**Adjusting strain along [001] under uniaxial stress to reach a chosen maximum zone-centre phonon frequency without LO shift in SiC (zinc blende)**

Goal: a maximum zone-centre phonon frequency without LO shift of 792.71 cm⁻¹ (tolerance 1.00 cm⁻¹) for SiC (zinc blende), by adjusting the strain along [001] under uniaxial stress. Method: PBEsol in VASP 6.6.1. In this setup, runs are possible only at -2.4, -1.2, 0, +1.2 and +2.4 %.

I started at 0 % and obtained 786.23 cm⁻¹. The value is below the target. To find the direction, I tried -2.4 %, which gave 797.64 cm⁻¹. The linear estimate from the two latest runs is -1.4 %. Taking the nearest setting, -1.2 %, I obtained 792.32 cm⁻¹. The result lies within the tolerance of the target, so no further runs are needed.

The following table gives each run I performed, in the order in which it was done.

| strain (%) | max. phonon at Γ, no LO shift (cm⁻¹) |
|---|---|
| 0 | 786.23 |
| -2.4 | 797.64 |
| -1.2 | 792.32 |